## Finding the biaxial strain in the (10-10) plane that gives Fe2Mo (P6_3/mmc) its wanted volume per atom

At which biaxial strain in the (10-10) plane does the volume per atom of Fe2Mo (P6_3/mmc) reach 12.31 Å³, within 0.02 Å³? Calculations with PET-OMat-S in UPET answer this. Only the settings 0, +1, +2 and +3 % are available for a run, and the search stays within them.

Starting at 0 %, we find 12.16 Å³. At this point the value is too low. The next run uses +2 %, because stretching a crystal usually gives it more volume, and it gives 12.47 Å³. A linear estimate from the last two runs puts the target near +1.0 %. We run the nearest available setting, +1 %, and obtain 12.31 Å³. This lies within the tolerance, so the search stops after three runs.